**Control of volume per atom in BaCaMn2Bi4 (P4mm) by biaxial strain in the (100) plane**

The task is to determine the biaxial strain in the (100) plane at which the volume per atom of BaCaMn2Bi4 (P4mm) reaches 30.753 Å³, within 0.070 Å³. This is addressed by calculations with SevenNet-l3i5 in SevenNet. Only the following settings can be evaluated: -2, -1, 0, +1 and +2 %.

The starting point is +1 %. The result there is 30.372 Å³.

With the result too low, the next setting is chosen on the side indicated by physics: stretching a crystal usually gives it more volume. The run at +2 % returns 30.721 Å³.

The result is close enough to the target, and the search stops after two runs.